Screening crystals that contain oxygen for a target minimum direct gap

The task is to find which of 10 crystals that contain oxygen has a minimum direct gap of 3.242 eV, within 0.100 eV. The minimum direct gap is calculated for one candidate at a time with mBJ in VASP. Before these calculations, all structures were relaxed with PBE. The following table lists the mean atomic mass, already known, for each candidate.

\begin{tabular}{lr}
\hline
candidate & mean atomic mass (u) \\
\hline
Ti2SnPbO6 (P4/mmm) & 51.8 \\
SrTi2PbO6 (I-42m) & 48.7 \\
KSbO3 (R-3) & 41.8 \\
HfSiO4 (P2) & 45.1 \\
KNbO3 (R3m) & 36.0 \\
TiSiPb2O6 (P4/mmm) & 58.6 \\
MgZn6O7 (Imm2) & 37.8 \\
SiGe2SnO8 (Pmmm) & 35.0 \\
Sr2HfTiO6 (P4/mmm) & 49.8 \\
Zr2SiGeO8 (I-4) & 34.3 \\
\hline
\end{tabular}

Earlier results show that for crystals that contain oxygen the minimum direct gap is mostly smaller when the mean atomic mass is higher. The choice of candidates follows this trend. For the first candidate, Zr2SiGeO8, the minimum direct gap comes out as 5.305 eV. As the result lies above the target, KSbO3 is chosen next for its higher mean atomic mass of 41.8 u. It yields 4.517 eV. A linear estimate from the last two results puts the target near a mean atomic mass of 53.9 u. The nearest remaining candidate is Ti2SnPbO6 (51.8 u), which yields 1.688 eV. From the last two results, a linear estimate locates the target at a mean atomic mass of about 46.3 u. HfSiO4, at 45.1 u, is the closest candidate left and gives 7.435 eV. A straight line through the last two results places the target at a mean atomic mass of about 50.0 u. Of the remaining candidates, Sr2HfTiO6 comes closest, at 49.8 u, and gives 3.179 eV. This lies within the tolerance, which identifies this crystal as the one sought.